For PtRu (WC type), we search for the biaxial strain in the (11-20) plane that brings the strain normal to the plane to 4.334 %. A result within 0.300 % counts as a match. The method is optB88-vdW, and the program is CP2K. Only the following settings are possible for the runs: -3, -1.5, +1.5 and +3 %.

The first result, at +1.5 %, is -1.363 %. The result was too low, so the setting had to change. From physics, a crystal that is stretched in a plane usually gets thinner across it. This points to -1.5 %, which gave 1.803 %. We draw a straight line through the last two results. It meets the target at about -3.9 %. So we run at -3 %, the closest available setting, and get 4.251 %. This result is within the tolerance. The search took three runs in total.